We seek a crystal among 14 crystals that contain arsenic with a minimum direct gap of 2.9 eV, within 0.1 eV. The minimum direct gap is computed for one candidate at a time. The calculations use G0W0@HSE06 in VASP 6.6.1. The structures used here come from a relaxation with r2SCAN.

Below, each candidate appears with its known mean atomic mass.

| candidate | mean atomic mass (u) |
|---|---|
| Zn2Si2As3P (C2) | 55 |
| ZnSnAs2 (P-4m2) | 83 |
| AlGa2In2As5 (R3m) | 77 |
| Ga2InAs2P (Imm2) | 73 |
| Al3As2P (I-4m2) | 44 |
| ZnAlAsSe (R3m) | 62 |
| Ga2BAs2P (Imm2) | 55 |
| Al3SbAs2 (I-4m2) | 59 |
| Zn2Sn2As3P (C2) | 78 |
| AlInAsP (P3m1) | 62 |
| Ga3In2As5 (Imm2) | 81 |
| Ga3SbAsP (Cm) | 73 |
| In3SbAsP (Cm) | 95 |
| AlHgAsSe (R3m) | 95 |

Among crystals that contain arsenic, a higher mean atomic mass mostly goes with a smaller minimum direct gap. Earlier results show this. We use it to pick the next candidate.

1. First candidate: Al3SbAs2, with a minimum direct gap of 2.3 eV.
2. The result lies below the target. So we move to a lower mean atomic mass. Al3As2P, with 44 u, gives 2.8 eV.

This crystal fits. The search is complete after two runs.